## Share of W replaced by In as a handle on the density of W (bcc)

The question is at which share of W replaced by In the density of W (bcc) reaches 16.413 g/cm³, within 0.600 g/cm³. I answered it with PET-OMat-S calculations in UPET. Runs are limited to 0, 25, 50, 75 and 100 %, and no other settings are available.

Starting at 100 %, the result is 6.894 g/cm³. Since the first run used an extreme setting and its value was too low, the search can only move one way from there. The next run, with 75 %, gave 10.049 g/cm³. A straight line through the last two runs hits the target at about 25 %. The nearest setting available is 25 %, which gives 16.120 g/cm³. Good enough, as it's inside the tolerance, and the search ends there.

All of the runs mentioned so far are collected here, oldest first:

```json
[
  {"share replaced (%)": 100, "density (g/cm³)": 6.894},
  {"share replaced (%)": 75, "density (g/cm³)": 10.049},
  {"share replaced (%)": 25, "density (g/cm³)": 16.120}
]
```